Selecting crystals that contain tantalum by density of states near the Fermi level

Calculations with r2SCAN in VASP, done one candidate at a time, are used to find which of 12 crystals that contain tantalum has a density of states near the Fermi level of 0.404 states/eV per atom within 0.030 states/eV per atom. Relaxed structures served as input, obtained beforehand with PBEsol. The mean atomic mass of each candidate is already known:

```
candidate  structure  mean atomic mass (u)
Ta2AlCu         Pmmm                113.11
TaW           P2_1/m                182.39
TaCoIrRu        Pmmm                133.29
TaCoNiRu        Pmmm                 99.91
HfTaMoSi6         P2                 69.32
TaNbS5          I4mm                 62.02
Ta5Nb           P2/m                166.28
TaVSiC           R3m                 68.00
TaCu2Rh       P4/mmm                102.74
Ta2Nb2VN5       C2/m                 66.87
Hf2TaC2N       P-3m1                 95.99
TaNb2N3        P-3m1                 68.13
```

For crystals that contain tantalum, earlier results show that the density of states near the Fermi level is mostly higher where the mean atomic mass is higher. This rule guides which candidate comes next.

TaCu2Rh comes first. Its density of states near the Fermi level is 0.932 states/eV per atom. With the result too high, TaNbS5 is chosen for its lower mean atomic mass of 62.02 u. It returns 0.411 states/eV per atom. That value meets the target of 0.404 states/eV per atom, so this crystal is the one looked for.